Search for the pressure that gives W4Te3S5 (Pm) a target minimum direct gap

Target: a minimum direct gap of 0.60 eV for W4Te3S5 (Pm), within 0.01 eV, reached by adjusting the pressure. Each run is a PBE+D3(BJ) calculation in GPAW. Runs are restricted to the settings 0, 1, 2, 3 and 4 GPa.

A first run at 0 GPa gives 0.50 eV.
An extreme setting was used first and produced a result below the target. Only one side of the range is left to search. 2 GPa gave 0.60 eV.
The target of 0.60 eV is met within the tolerance. The search is complete after two runs.